Screening crystals that contain germanium for a target density

Search among 12 crystals that contain germanium for a density of 6.5 g/cm³, tolerance 0.3 g/cm³. Method: PBE in SIESTA, one candidate per run.

Candidates and their known mean atomic mass:

\begin{tabular}{lrr}
\hline
candidate & structure & mean atomic mass (u) \\
\hline
Ti2Si3Ge & Aem2 & 42.10 \\
Si3Ge4Sn & P3m1 & 61.69 \\
Zn2GePbO6 & R3 & 50.66 \\
PdPt3Si2Ge2 & Pm & 111.64 \\
Li2ZnGe & Cmcm & 37.97 \\
YPd3Ge & P4mm & 96.16 \\
RhGe & NiAs type & 87.77 \\
Ge2SnN4 & Imma & 45.71 \\
TaWSi2Ge2 & Cm & 94.37 \\
Si4Ge3Pb3 & Imm2 & 95.18 \\
NiGe & CsCl type & 65.66 \\
SiGeO4 & F-43m & 27.45 \\
\hline
\end{tabular}

In earlier results for crystals that contain germanium, mean atomic mass and density mostly rise together. A higher mean atomic mass points to a higher density. The next candidate is picked on that basis.

The first run is on YPd3Ge. It gives 8.5 g/cm³. Above target. Next candidate: NiGe, whose mean atomic mass is lower at 65.66 u. Result: 8.3 g/cm³. The result is above target. We move to a lower mean atomic mass and pick Ge2SnN4 (45.71 u). Result: 6.5 g/cm³. This is the crystal in question, and the search is done.